Search among crystals of space group P-1 that contain selenium for a given density

The 9 crystals of space group P-1 that contain selenium considered here are calculated one at a time with PBE in VASP, until one gives a density of 4.35 g/cm³ within 0.10 g/cm³. The known mean atomic masses of the candidates are as follows.

```
candidate  mean atomic mass (u)
PdPt3Se8                 110.29
SnSe2                     92.22
Be2Se                     32.33
TiSeF2                    41.21
Pd2TeSe5                  91.91
Pd3PtSe8                  95.51
Mg2CdSe3                  66.32
PtSe2                    117.67
Nb2PdSe4                  86.87
```

For crystals of space group P-1 that contain selenium, earlier calculations indicate that the density is mostly higher where the mean atomic mass is higher. The selection of candidates follows this trend.

Starting with Be2Se, one obtains 3.58 g/cm³.

With the result below the target, Mg2CdSe3 follows, having a mean atomic mass of 66.32 u, which is higher. Its result is 5.00 g/cm³.

Linear estimation from the last two results points to a mean atomic mass near 50.76 u. TiSeF2, whose mean atomic mass is 41.21 u, is the closest left, and it gives 3.81 g/cm³.

The mean atomic mass of the wanted crystal should lie between 41.21 u and 66.32 u, on the evidence of the results so far and the rule behind the search. No untried candidate is to be found there, so the search stopped after three runs. The nearest result was 3.81 g/cm³, for TiSeF2.